### Finding the thickness of a film with (11-20) faces that gives Mg2CdHgTe4 (P3m1) a chosen band gap

The aim is to find the thickness of a film with (11-20) faces at which Mg2CdHgTe4 (P3m1) has a band gap of 2.7 eV, within 0.1 eV. The runs were made with r2SCAN in the unnamed code. The choice is limited to 4.6, 6.9, 9.2 and 11.4 Å, since these are the only settings at which runs can be made.

Starting at 9.2 Å, the calculation gives 2.0 eV.

The value is below the target, and a single run does not show which way to go. A second run at 6.9 Å gives 2.2 eV.

The result approached the target but fell short, so the search continues at 4.6 Å, which gives 2.6 eV.

The target, 2.7 eV, is reached within the tolerance, so the search ends.